Finding among films with (100) faces a crystal with a target ionisation energy

The exercise asked which of 12 films with (100) faces had an ionisation energy of 4.692 eV, within 0.100 eV. The ionisation energy was calculated with LDA in SIESTA, one candidate at a time. From earlier calculations, the band gap was available for all candidates, as shown here.

| candidate | crystal structure | film | band gap (eV) |
|---|---|---|---|
| SnO2(100) | rutile | 11.9 Å | 1.239 |
| Cd2TeSe(100) | Pmn2_1 | 6.7 Å | 1.575 |
| Ga2O3(100) | C2/m | 11.9 Å | 2.267 |
| Sc5InN6(100) | C2/m | 6.8 Å | 0.672 |
| SrCu2S2(100) | I4/mmm | 11.2 Å | 0.416 |
| GeSn(100) | Pmna | 6.4 Å, H-capped | 0.883 |
| SiSn(100) | Pmma | 4.1 Å, H-capped | 1.811 |
| CuBiSeO(100) | P4/nmm | 3.9 Å | 0.471 |
| Pb2SeS(100) | P4/nmm | 8.6 Å | 0.948 |
| ZrO2(100) | P4_2/nmc | 8.9 Å | 3.091 |
| Ca4SbPO(100) | I4mm | 9.1 Å | 0.635 |
| ZnSiO3(100) | C2/m | 11.8 Å | 1.743 |

Among films with (100) faces, earlier results showed that the ionisation energy was mostly higher where the band gap was larger. The search followed this trend.

For the first candidate, SrCu2S2(100), the calculation gave 3.895 eV.

The value lay below the target, so the search moved to a larger band gap. For GeSn(100), with 0.883 eV, the calculation gave 4.674 eV.

With the value inside the tolerance around the target of 4.692 eV, this crystal was the answer, found after two runs.